**Finding a target density among crystals that contain nitrogen**

The task is to find, among 9 crystals that contain nitrogen, one whose density is 12.3 g/cm³ within 0.2 g/cm³. The density comes from PBEsol calculations in GPAW, run for one candidate at a time. For each candidate the mean atomic mass is already available, as listed here.

| candidate | mean atomic mass (u) |
|---|---|
| TiTa2N3 (I4/mmm) | 75.30 |
| TiVCrN3 (P3m1) | 32.14 |
| TaRuN2 (P-6m2) | 77.51 |
| Nb2CN (R-3m) | 52.96 |
| TiMo3C3N (P3m1) | 48.22 |
| Ta5NbN6 (P-6) | 90.14 |
| ZrHfN2 (P4/mmm) | 74.43 |
| TiNb3CN3 (P4/mmm) | 47.58 |
| Zr2TaNbN4 (Pmm2) | 64.04 |

Earlier results for crystals that contain nitrogen show that those with a higher mean atomic mass mostly have a higher density. That guides the choice of the next candidate.

I started with Ta5NbN6 and got a density of 13.3 g/cm³. Too high. The next candidate is TaRuN2, whose mean atomic mass is lower at 77.51 u, and it gives 12.4 g/cm³. That result is within the tolerance of the target, so this is the crystal the search was after.